Screening crystals that contain tellurium by density

The search is among 10 crystals that contain tellurium. The target is a density of 8.34 g/cm³, within 0.20 g/cm³. Calculations are made singly, with PBEsol in VASP 6.6.1.

The mean atomic mass of each candidate is available beforehand. It is shown here.

| candidate | structure | mean atomic mass (u) |
|---|---|---|
| Pb4TeSe3 | Pm-3m | 149 |
| Pb6Te3Se2S | Pmm2 | 151 |
| Li2HgPbTe4 | I-42m | 117 |
| V2Te2S | P-6m2 | 78 |
| La8Te | P-62m | 138 |
| MgAlInTe2S2 | C2 | 69 |
| CdHgPbTe2Se | Cm | 142 |
| Mg6TeSO12 | R-3 | 25 |
| Zn3Hg3Te4Se2 | Cm | 122 |
| Li3Fe3TeO8 | R-3m | 30 |

Earlier results are available for crystals that contain tellurium. They show that those with a higher mean atomic mass mostly have a higher density, and the candidates are chosen accordingly.

First, Li2HgPbTe4 is calculated. The result is 5.93 g/cm³.

The value is too low. The next candidate, Pb6Te3Se2S, has a higher mean atomic mass (151 u). For it, 8.24 g/cm³ is obtained.

This crystal meets the requirement. The search is finished after two runs.